Which of 10 crystals that contain aluminium has a bulk modulus of 166 GPa, within 3 GPa? We calculate the bulk modulus with HSE06 in the unnamed plane-wave code, one candidate at a time. The next table collects the formation energy for each candidate, as found in earlier calculations.

```
candidate,structure,formation energy (eV/atom)
AlGaAu2O4,R-3m,-1.55
Al10WMo,P321,-0.23
TiAl10W,P312,-0.20
AlPd3,I4/mcm,-0.80
Zr3Al3Cu2Pd,P-62m,-0.63
NaZn2AlTe4,I-42m,-0.68
Al3NiCu2,P4/mmm,-0.39
TiAlPt2,P4/mmm,-1.10
NbAlCu2,P4/mmm,-0.11
Zr3Al3Cu2Pt,P-62m,-0.72
```

The choice follows a trend seen in earlier results for crystals that contain aluminium. Those with a higher formation energy mostly have a lower bulk modulus.

1. For AlGaAu2O4, our first candidate, the bulk modulus is 185 GPa.
2. The value is too high. Next comes TiAlPt2, whose formation energy of -1.10 eV/atom is higher, and it gives 212 GPa.
3. TiAlPt2 goes the wrong way. The rule of thumb fails here, and other factors besides the formation energy matter. We need a lower value, so we choose NaZn2AlTe4, with a higher formation energy of -0.68 eV/atom. Its result is 38 GPa.
4. The result falls short, so we pick AlPd3, whose formation energy is lower at -0.80 eV/atom. We obtain 167 GPa.

This crystal meets the requirement, and we end the search.